### Screening of films that contain magnesium for a target value of electron affinity

A crystal with an electron affinity of 3.211 eV, within a tolerance of 0.060 eV, is sought among 10 films that contain magnesium. Calculations are performed one crystal at a time, with LDA in SIESTA 5.4.2. These calculations start from structures relaxed with a different method, PBE. Earlier calculations provide the band gap for every candidate, as shown below.

| candidate | crystal structure | film | band gap (eV) |
|---|---|---|---|
| BaMg2Sb2(10-11) | P-3m1 | 7.4 Å | 1.00 |
| Mg3ZnO4(100) | I4/mmm | 4.3 Å | 2.50 |
| MgZn4S5(11-20) | R3m | 3.9 Å | 3.16 |
| MgSiN2(110) | I-42d | 4.9 Å | 1.97 |
| MgGeN2(100) | Pna2_1 | 11.1 Å | 1.24 |
| MgHf2IN3(110) | P4/mmm | 6.7 Å | 0.24 |
| MgCd3HgTe5(100) | Imm2 | 9.4 Å | 1.30 |
| Mg3PN(100) | Pnma | 11.8 Å | 1.28 |
| MgCdTe2(11-20) | P3m1 | 4.6 Å | 2.69 |
| MgZnO2(11-20) | R-3m | 7.6 Å | 0.86 |

For films that contain magnesium, earlier results indicate that the electron affinity is mostly smaller where the band gap is larger. The candidates are chosen on this basis.

Starting with Mg3ZnO4(100), a value of 2.680 eV was obtained.

Being below the target, the result points to a smaller band gap. For MgCd3HgTe5(100) (band gap 1.30 eV), the calculation gave 4.135 eV.

A straight line through the last two results put the target at a band gap of about 2.06 eV. Of the remaining candidates, MgSiN2(110) came nearest (1.97 eV) and gave 3.180 eV.

The value falls within the tolerance, so the search was stopped at this crystal.